For W (bcc), the shear strain between [110] and [001] giving a Fermi velocity of 9.829 ×10⁵ m/s, with a tolerance of 0.007 ×10⁵ m/s, was searched for. The calculations were carried out at the HSE12s level using the unnamed code. All structures had been relaxed previously, using r2SCAN. Calculations can be performed only at the following settings: 0, +2.25, +4.5 and +6.75 %.

The search was started at 0 %. The result was 9.740 ×10⁵ m/s. A value below the target was obtained in the first run, which used a setting at one end of the range. The search is therefore continued on the one remaining side, with +4.5 %. The result is 9.806 ×10⁵ m/s. Drawing a straight line through the last two points yields about +6.1 % for the target. The next run was therefore performed at +6.75 %, giving 9.843 ×10⁵ m/s. The target of 9.829 ×10⁵ m/s is bracketed by the results for +4.5 % and +6.75 %, two neighbouring settings, yet it is not met within the tolerance by either. Of the two, +6.75 % comes closest, with 9.843 ×10⁵ m/s. If a straight line is drawn between the results, the target is reached at about +5.9 %.

The complete sequence of runs is given in the following table.

\begin{tabular}{lr}
\hline
strain (\%) & mean Fermi velocity (×10⁵ m/s) \\
\hline
0 & 9.740 \\
4.5 & 9.806 \\
6.75 & 9.843 \\
\hline
\end{tabular}